The share of V replaced by Nb is to be found at which VB (rock salt) has a mean nearest-neighbour distance of 2.110 Å, within 0.002 Å. Calculations are done with LDA in VASP. No settings other than 0, 33.3, 66.7 and 100 % are available for runs.

The first run is made at 66.7 %. Result: 2.181 Å.
Too high. Since one run does not show which way to go, 100 % is tried next and gives 2.276 Å.
A linear estimate from the last two runs puts the target near 42 %. The closest setting available is 33.3 %, which gives 2.111 Å.
The target is reached within the tolerance, and the search is stopped.